### Density of AlSb (zinc blende) as a function of pressure

The runs below seek the pressure at which AlSb (zinc blende) has a density of 4.318 g/cm³, within 0.020 g/cm³. All of them were carried out with PET-OMat-S in UPET. Runs can be carried out at 0, 1.5, 3 and 4.5 GPa and at no other settings.

The first run, at 4.5 GPa, gives 4.413 g/cm³. The value so far was too high, and since pressure raises the density, the search moved to 3 GPa, which gave 4.313 g/cm³. As this lies within the tolerance of the target, the search ended at this point.